# Solution sheet: band gap of crystals of two elements

The candidates are 12 crystals of two elements. The goal is a band gap of 6.1 eV, within 0.2 eV. We calculate the band gap of one candidate after another, with WC in PySCF. The geometries used here were relaxed with another method, PBE.

The mean atomic mass of each candidate is already known:

\begin{tabular}{lrr}
\hline
candidate & structure & mean atomic mass (u) \\
\hline
PbTe & rock salt & 167 \\
InP & zinc blende & 73 \\
NbN & rock salt & 53 \\
SiO2 & C2 & 20 \\
Mo3Sb7 & Im-3m & 114 \\
Si7Ge3 & Cm & 41 \\
AlN & zinc blende & 20 \\
Ir5Sn7 & I4mm & 149 \\
TbN & rock salt & 86 \\
GaN & wurtzite & 42 \\
LiCl & NiAs type & 21 \\
InAg3 & Cmmm & 110 \\
\hline
\end{tabular}

Earlier results for crystals of two elements show that a higher mean atomic mass mostly goes with a smaller band gap. We use this to choose.

The first candidate is Ir5Sn7. Its band gap comes out as 0.0 eV. Too low. Next is SiO2, whose mean atomic mass is lower (20 u). The result is 6.2 eV. So this is the crystal we wanted. It meets 6.1 eV.